Density of SrTiO3 (cubic perovskite) as a function of biaxial strain in the (111) plane

This section determines the biaxial strain in the (111) plane at which the density of SrTiO3 (cubic perovskite) reaches 5.449 g/cm³, within 0.010 g/cm³, using LDA calculations in Quantum ESPRESSO 7.5. Runs can be carried out at -3, -2, -1 and 0 %, and at no other setting.

At 0 %, the initial run gives 5.307 g/cm³. The value obtained so far is too low. Since stretching a crystal usually lowers its density, the next run uses −1 %, which gives 5.377 g/cm³. Following a straight line through the two latest results leads to about −2.0 %. The nearest setting, −2 %, produces 5.447 g/cm³. This satisfies the tolerance, which concludes the search.